Locating the strain along [110] under uniaxial stress at which SrLiGaP2 (I-4m2) attains a target uniaxial stress

At which strain along [110] under uniaxial stress does the uniaxial stress of SrLiGaP2 (I-4m2) come to -1.1 GPa, within 0.1 GPa? This question is addressed by SevenNet-l3i5 calculations performed with SevenNet 0.13.0. Runs are available exclusively at -2, -1, +1 and +2 %, and no intermediate settings were examined.

At -1 %, the first run returns -0.6 GPa.

The present value is too high. Because more stretching needs more tensile stress, the appropriate next setting is -2 %, and this yields -1.1 GPa. The target is reproduced within the tolerance, and the search terminates at this point.